Locating the biaxial strain in the (110) plane that yields a desired mean nearest-neighbour distance for Zn4CdS5 (I-4m2)

At which biaxial strain in the (110) plane does the mean nearest-neighbour distance of Zn4CdS5 (I-4m2) reach 2.397 Å, within 0.001 Å? We answer this with PBE calculations in VASP 6.6.1. Calculations are available only at 0, +1, +2 and +3 %.

The first run, at 0 %, gives 2.383 Å.

+2 % is chosen next because the value is too low and stretching a crystal usually moves its atoms apart. This run gives 2.395 Å.

The step was too small, though correctly directed. The next run, at +3 %, gives 2.402 Å.

Neither +2 % nor +3 %, which are neighbours in the set of available settings, reaches the target of 2.397 Å within the tolerance, although their results lie on opposite sides of it. +2 % gives the closest value, 2.395 Å. A linear estimate places the target at roughly +2.3 %.